Runs with MACE-MPA-0 in MACE 0.3.16 determine at which biaxial strain in the (001) plane the in-plane stress of Sc4Al3N7 (Immm) comes to 7.554 GPa, within 1.000 GPa. Calculations are available only at -2.4, -1.2, +1.2 and +2.4 %.

At +2.4 %, the first run yields 10.887 GPa. Because more stretching needs more tensile stress, a value that is too high points to the next setting, +1.2 %. It gives 5.700 GPa. None of the available settings meets the target. The results for +1.2 % and +2.4 %, which are neighbours, enclose 7.554 GPa but both lie outside the tolerance. Of the two, +1.2 % is closer, with 5.700 GPa. Linear interpolation gives an estimate of about +1.6 %.